## Finding the thickness of a film with (11-20) faces that gives AlAuO2 (R-3m) a chosen mean nearest-neighbour distance

The target is a mean nearest-neighbour distance of 1.8939 Å for AlAuO2 (R-3m), within 0.0010 Å. The setting to vary is the thickness of a film with (11-20) faces. Each run uses PBEsol in VASP. The available settings are 4.3, 5.8, 7.2 and 8.7 Å. No others can be used.

The search begins at 8.7 Å. This gives 1.9013 Å. An extreme setting was tried first. The value there is too high. Only one direction is left open. Setting 7.2 Å is run next. It yields 1.8942 Å. The target of 1.8939 Å is met within the tolerance. The search stops here.